The aim is to find which of 9 crystals that contain phosphorus has an effective electron mass of 0.934 mₑ, to within 0.030 mₑ. The effective electron mass is calculated for one candidate at a time with r2SCAN in VASP. Earlier calculations give the following values of band gap for the candidates.

| candidate | band gap (eV) |
|---|---|
| AlBP2 (P-4m2) | 0.9 |
| ZnCdSn2As2P2 (P1) | 0.5 |
| PtP2 (Pa-3) | 1.3 |
| In6AsP5 (C222) | 0.9 |
| In4As3P (P-43m) | 0.3 |
| Li4CdP2 (R-3m) | 0.9 |
| Ba3P4 (Fdd2) | 0.7 |
| Al3GaPN3 (P1) | 0.6 |
| SiP12O20 (I23) | 3.6 |

In earlier work on crystals that contain phosphorus, those with a larger band gap were mostly found to have a larger effective electron mass. Candidates are picked with this in mind.

Ba3P4 is taken first, and its effective electron mass is 0.750 mₑ.

The value falls short of the target, so the next candidate should have a larger band gap. AlBP2, at 0.9 eV, gives 0.439 mₑ.

Contrary to expectation, AlBP2 takes the value further from the target, which shows that the band gap does not determine everything. The search goes on. Since the result is below the target, PtP2 is chosen next for its larger band gap of 1.3 eV. Its result is 0.230 mₑ.

The result for PtP2 moved away from the target, against the rule of thumb, so the band gap is evidently not the only factor. The search continues. Since the result is below the target, SiP12O20 is chosen next for its larger band gap of 3.6 eV. Its result is 0.938 mₑ.

With this the search is complete after four runs: this is the crystal required.